### Formation energy screening of crystals of space group C2/m against a target value

The aim is to find which of 15 crystals of space group C2/m has a formation energy of -1.018 eV/atom, to within 0.100 eV/atom. The formation energy is calculated for one candidate at a time with LDA in CP2K.

The mean atomic mass is already known for every candidate and is listed below.

```
candidate     mean atomic mass (u)
Mg6ZnSnSe8                      60
Y2ScAlN4                        38
Mg2ZnCl6                        36
Y6ScAlN8                        45
GaInSbAs                        95
Y2ScCu3O6                       42
GePb3                          174
Bi2Sb4Te3Se6                   117
MnAsTe3                        103
AlGaO3                          29
YCI                             76
AlInCu2O4                       42
CdSe3N                          73
Y2ScInN4                        49
Y2ScGaN4                        44
```

Earlier results for crystals of space group C2/m show that those with a higher mean atomic mass mostly have a higher formation energy, and this guides the choice of candidates.

First to be calculated is Y2ScCu3O6, with a formation energy of -2.607 eV/atom. With the value below the target, a candidate with a higher mean atomic mass is needed, and MnAsTe3 (103 u) gives 0.010 eV/atom. Drawing a straight line through the two latest results gives a mean atomic mass of about 79 u. YCI, with 76 u, is the nearest of those remaining and gives -1.114 eV/atom. That matches the target of -1.018 eV/atom to within tolerance, so this crystal is the one sought, found after three runs.